**Sifting through films with (11-20) faces for a given ionisation energy**

There are 11 films with (11-20) faces to choose from, and the target is an ionisation energy of 4.6 eV, within 0.1 eV. Each candidate gets its own r2SCAN calculation in GPAW. Each candidate's band gap has been calculated before, and the values are listed below.

| candidate | crystal structure | film | band gap (eV) |
|---|---|---|---|
| NaYS2(11-20) | R-3m | 3.9 Å | 3.58 |
| RbAsF6(11-20) | R-3 | 11.4 Å | 6.50 |
| Hg2TeS(11-20) | R3m | 8.8 Å | 1.03 |
| Si4GeSn(11-20) | P3m1 | 8.1 Å, H-capped | 1.41 |
| SiGe(11-20) | wurtzite | 11.9 Å, H-capped | 1.44 |
| Al2SbP(11-20) | R3m | 4.1 Å | 2.18 |
| MgCdSeS(11-20) | P3m1 | 6.3 Å | 2.88 |
| ZnPbS2(11-20) | R3m | 5.8 Å | 2.04 |
| LiCuS(11-20) | P6_3/mmc | 7.8 Å | 2.56 |
| InAgSe2(11-20) | R-3m | 3.9 Å | 2.74 |
| Pb2TeS(11-20) | R-3m | 10.9 Å | 0.42 |

Guided by earlier results for films with (11-20) faces, the search relies on the finding that those with a larger band gap mostly show a higher ionisation energy. The search starts with Hg2TeS(11-20), which gives 5.4 eV. Above the target, then. Next in line is Pb2TeS(11-20), chosen for its smaller band gap of 0.42 eV, and it gives 4.6 eV. This crystal fits, and the search ends here.